# A target maximum atomic spin moment among crystals of space group P2/m

We look for a maximum atomic spin moment of 1.275 μB, within 0.100 μB, among 12 crystals of space group P2/m. One crystal is calculated at a time. The method is LDA, and the program is SIESTA.

The table below lists the density of states near the Fermi level of each candidate. These values come from earlier calculations.

| candidate | DOS within 0.2 eV of the Fermi level (states/eV per atom) |
|---|---|
| MnGaSe2Br | 0.31 |
| FeNiPd2 | 0.98 |
| CoNi2Cu | 1.31 |
| MnGaSe2I | 0.42 |
| Fe2NiPt | 0.91 |
| Fe2CoNi | 1.49 |
| FeCo2Ni | 1.04 |
| MnFe2Ni | 1.46 |
| CoNi2Pd | 1.36 |
| MnGaSe2Cl | 0.29 |
| MnPdTe2Se2 | 0.56 |
| MnCoNi2 | 1.71 |

Candidates are chosen with one trend in mind. In earlier results for crystals of space group P2/m, those with a higher density of states near the Fermi level mostly show a smaller maximum atomic spin moment.

1. The first crystal tried is CoNi2Pd, with a maximum atomic spin moment of 1.641 μB.
2. The value is too high. The next crystal, Fe2CoNi, has a higher density of states near the Fermi level of 1.49 states/eV per atom. The result is 1.899 μB.
3. This goes against the rule of thumb. Fe2CoNi moved the result away from the target. Factors other than the density of states near the Fermi level play a part. Since the value is too high, we try MnCoNi2, which has a higher density of states near the Fermi level (1.71 states/eV per atom). Result: 1.306 μB.

The search is complete after three runs. This crystal meets the target.